Density of AlGa2InO6 (R3) as a function of biaxial strain in the (0001) plane

Search over biaxial strain in the (0001) plane for AlGa2InO6 (R3). Goal: density = 6.15 g/cm³ within 0.01 g/cm³. Runs: PBE, Quantum ESPRESSO. Runs are available only at -1.5, -1, -0.5 and 0 %.

Initial setting 0 %, result 6.03 g/cm³.

Value so far is too low. Since stretching a crystal usually lowers its density, the next setting is -0.5 %, which gives 6.07 g/cm³.

A line through the last two results gives about -1.50 %. Nearest setting is -1.5 %, result 6.14 g/cm³.

The result is close enough to 6.15 g/cm³. Search ends.

Run list, in order of execution:

```
strain (%),density (g/cm³)
0,6.03
-0.5,6.07
-1.5,6.14
```